**Which of the crystals of two elements has the wanted mean nearest-neighbour distance**

Among 8 crystals of two elements, the aim is one with a mean nearest-neighbour distance of 2.011 Å, within 0.060 Å. Candidates are calculated one after another with PBE in Quantum ESPRESSO.

For every candidate, the mean atomic mass is known in advance:

```
candidate    structure  mean atomic mass (u)
ReMo              Cmm2                   141
V3B2            P4/mbm                    35
V2C          CdI2 type                    38
Cs2Te         P6_3/mmc                   131
Fe4N             P-43m                    47
LuS        zinc blende                   104
Ru3O4            Fd-3m                    52
La3In            Fm-3m                   133
```

For crystals of two elements, earlier results show a larger mean nearest-neighbour distance mostly in those with a higher mean atomic mass. The search follows this. The search begins with La3In, whose mean nearest-neighbour distance is 3.498 Å. The value is too high, so a lower mean atomic mass is needed. V2C, at 38 u, gives 2.022 Å. This is the crystal in question. The search is finished after two runs.